Searching crystals that contain vanadium for a target mean nearest-neighbour distance

The question here is which of 12 crystals that contain vanadium has a mean nearest-neighbour distance of 2.5579 Å, within 0.0300 Å, with the mean nearest-neighbour distance calculated for one candidate at a time at the r2SCAN level in the unnamed plane-wave code. Listed below is the known mean atomic mass of each candidate crystal.

```
candidate,mean atomic mass (u)
TaNbV2O10 (Pm),38
ZrVC2 (R-3m),42
TaVSi4 (P6_222),57
TaV2MoO8 (Cm),42
Zr2V2WMo (C2/m),94
V2Pd (P4/nmm),69
ZrVSi2 (Pmmm),50
VCoB2 (I-4m2),33
Na2V2S3O3 (R3m),29
Ta2NbVSe8 (P-1),95
VSi2 (P6_422),36
VGa3O7 (R3m),34
```

The choice of candidates was guided by earlier results for crystals that contain vanadium, in which a higher mean atomic mass is mostly accompanied by a larger mean nearest-neighbour distance.

The first calculation, for VSi2, returns 2.4716 Å. As the result falls short of the target, the search turns to a crystal with a higher mean atomic mass, namely ZrVC2 (42 u), and obtains 2.1805 Å. The result for ZrVC2 has moved away from the target, contrary to the rule of thumb, so the mean atomic mass is evidently not all that matters. Since the target is undershot, the next candidate is V2Pd, whose mean atomic mass is higher at 69 u, and it returns 2.5687 Å. The crystal thus satisfies the requirement, and the search concluded after three runs.